# In search of the right strain along [001] under uniaxial stress: the volume per atom of Fe3Mo3Sn2 (Amm2)

My question here is simple: what strain along [001] under uniaxial stress brings the volume per atom of Fe3Mo3Sn2 (Amm2) to 15.72 Å³, give or take 0.01 Å³? To find out, I ran MACE-MPA-0 calculations in MACE 0.3.16. The settings available to me were limited to -2.4, -1.2, 0, +1.2 and +2.4 %.

I started at 0 % and got 15.57 Å³. So far the value was too low. It is well established that stretching a crystal usually gives it more volume, so the next setting to try was +2.4 %, and it gave 15.73 Å³. So +2.4 % does it, giving 15.73 Å³. The search needed two runs. Interpolated between the runs, the point of exactly 15.72 Å³ comes at about +2.25 %.